### Matching the volume per atom of SiC (P6_3mc) to a target by changing the biaxial strain in the (0001) plane

This section finds the biaxial strain in the (0001) plane that gives SiC (P6_3mc) a volume per atom of 10.392 Å³. The tolerance is 0.030 Å³. PBEsol calculations in GPAW are used. Only the settings -1, 0, +1 and +2 % can be used.

We start at +2 %. The result is 10.763 Å³. The last result is too high, and stretching a crystal usually gives it more volume. The next setting is +1 %. It yields 10.575 Å³. Drawing a straight line through the last two results gives about 0.0 %. At 0 %, the nearest setting, the result is 10.389 Å³. This value is within the tolerance of the target. The search took three runs in total.

Runs, in the order they were made:

| strain (%) | volume per atom (Å³) |
|---|---|
| 2 | 10.763 |
| 1 | 10.575 |
| 0 | 10.389 |